**Crystals that contain tantalum screened by band gap**

Which of 9 crystals that contain tantalum had a band gap of 1.223 eV, to within 0.060 eV, was determined by calculating one candidate at a time with PBE in CP2K. The crystal structures had been relaxed beforehand with r2SCAN+rVV10.

The known values of mean atomic mass for the candidates were:

| candidate | mean atomic mass (u) |
|---|---|
| TaMoTe4 (P2/m) | 131 |
| TaPtTe4 (P2/m) | 148 |
| Sr2TaBiO6 (Pmm2) | 66 |
| ZrTaTe4 (P2/m) | 130 |
| TaPb2BiO6 (Pmm2) | 90 |
| TaSnTe4 (P2/m) | 135 |
| TaSn2BiO6 (Pmm2) | 72 |
| Ca2TaBiO6 (Pmm2) | 57 |
| HfTa2GeO8 (Pmm2) | 62 |

Since earlier results for crystals that contain tantalum had mostly paired a higher mean atomic mass with a smaller band gap, this relation was used to pick the next candidate. Calculation began with TaSnTe4, whose band gap came out at 0.000 eV. The result fell short of the target, and TaSn2BiO6, whose mean atomic mass was 72 u, was chosen for its lower mean atomic mass. It gave 1.557 eV. A linear estimate through the last two results suggested a mean atomic mass near 86 u. The nearest remaining candidate, TaPb2BiO6 at 90 u, yielded 1.264 eV. The result matched the target of 1.223 eV within the tolerance, so this crystal was the one sought.